We look for the biaxial strain in the (0001) plane at which ZnS (P3m1) has a volume per atom of 19.5 Å³ (to within 0.1 Å³), using PBE in VASP 6.6.1. Runs can be performed at -3.6, -2.4, -1.2 and 0 %, but not at any intermediate setting.

The first calculation, at 0 %, yields 20.2 Å³. The result so far is too high. Since stretching a crystal usually gives it more volume, we move to -1.2 %, which gives 19.8 Å³.

The last two runs suggest, on a straight line, a setting of about -2.1 %. We use -2.4 % and get 19.5 Å³. This lies within the tolerance, which completes the search.